The task is to find the biaxial strain in the (10-10) plane at which MgCdS2 (P3m1) has a band gap of 3.188 eV, to within 0.009 eV, using calculations with B3PW91 in VASP 6.6.1. The crystal structures used here had been relaxed beforehand with HSE06. Keep in mind that runs are available only at -1, 0, +1 and +2 %, so the answer has to be one of these values.

At 0 %, where we start, the calculation gives 3.361 eV.

That is above the target, but one point is not enough to know in which direction to move. A second run at -1 % gives 3.363 eV.

Because the result moved away from the target, we switch to the opposite side and run at +1 %, which gives 3.275 eV.

The last step went in the right direction but not far enough, so we go on to +2 %, which gives 3.185 eV.

This lies within the tolerance of the target, so the search ends here.

Taken together, the calculations above make up the following list of runs, given in chronological order.

```
strain (%)  band gap (eV)
0                   3.361
-1                  3.363
1                   3.275
2                   3.185
```